For TiSi (Cmmm), find the pressure that gives a maximum zone-centre phonon frequency without LO shift of 384 cm⁻¹, to within 1 cm⁻¹. You compute each setting with PBEsol in VASP. You can run the calculation only at 0, 2.5, 5 and 7.5 GPa.

Run one uses 0 GPa and returns 365 cm⁻¹. The first value is too low, and the setting behind it already lies at the edge of the range. The remaining candidates all lie on one side, and 2.5 GPa comes next. It yields 375 cm⁻¹. A linear estimate from the last two runs points to about 4.8 GPa. You take the closest setting, 5 GPa, and get 385 cm⁻¹. This lies within the tolerance, so the search stops.